This section follows a search for the biaxial strain in the (0001) plane at which the volume per atom of La3Ag3Si2Ge (P-6) equals 21.647 Å³ within 0.020 Å³, using PET-OMAD-S in UPET. Runs exist for -1, -0.5, 0, +0.5 and +1 % and for no other settings, so the question has to be answered on this grid.

At 0 %, the starting point, the result is 21.861 Å³. As stretching a crystal usually gives it more volume, and the present value is too high, the search moves towards -1 %. With this setting we obtain 21.645 Å³. With this value inside the tolerance, the search is complete after two runs.